Picking a crystal with a set Young's modulus from crystals that contain silicon

Which of these 10 crystals that contain silicon has a Young's modulus of 114 GPa, give or take 4 GPa? One candidate at a time, SevenNet-0 calculations in SevenNet answer that.

Earlier calculations give the formation energy of every candidate, listed below.

| candidate | structure | formation energy (eV/atom) |
|---|---|---|
| CuAgSi4Sb6 | Cm | 0.1591 |
| Ni2IrRuSi4 | Pm | −0.6139 |
| TaInSi2O8 | I-4m2 | −2.4907 |
| CoPdSiGe | Pm | −0.5021 |
| Co3IrSiGe | Pm | −0.3094 |
| CdSi2SnO6 | C2/c | −2.1511 |
| Zr3Si3N8 | R-3m | −1.0187 |
| Si3SnC2 | P3m1 | 0.5489 |
| CoNi7Si4Ge4 | Pm | −0.4074 |
| Mg4SiGeO8 | P3m1 | −2.5513 |

To pick the next candidate, it helps that earlier results for crystals that contain silicon show the Young's modulus mostly falling as the formation energy rises: a higher formation energy tends to mean a lower Young's modulus.

A first run on CoPdSiGe yields 122 GPa. That is too high, so a crystal with a higher formation energy comes next: Co3IrSiGe, whose formation energy is −0.3094 eV/atom. It gives 98 GPa. A straight line through the last two results puts the target at a formation energy of about −0.4379 eV/atom. Of those left, CoNi7Si4Ge4 comes nearest (−0.4074 eV/atom), and it gives 100 GPa. After three runs, I have to report no hit. The guiding rule, together with what the runs gave, puts the formation energy of the wanted crystal between −0.5021 eV/atom and −0.4074 eV/atom, with 114 GPa as the aim. No candidate left untried falls there. Nearest was CoPdSiGe, with 122 GPa.